We want the biaxial strain in the (001) plane that brings the volume per atom of Si5Pb3 (Pmm2) to 26.440 Å³, with a tolerance of 0.040 Å³. To find it, we run calculations with PBEsol in the unnamed code at several settings. The available settings are limited to -2, -1, 0, +1 and +2 %.

At 0 %, the first calculation gives 26.556 Å³. The value so far is too high. Since stretching a crystal usually gives it more volume, the next setting should be -2 %. It gives 26.138 Å³. The last two runs define a straight line that meets the target at around -0.6 %. At -1 %, the closest setting, we get 26.341 Å³. The target of 26.440 Å³ lies between the results for -1 % and 0 %, which are neighbours among the available settings, but neither result is within the tolerance. The closest is -1 %, with 26.341 Å³. A straight line between the two results would reach the target at about -0.5 %.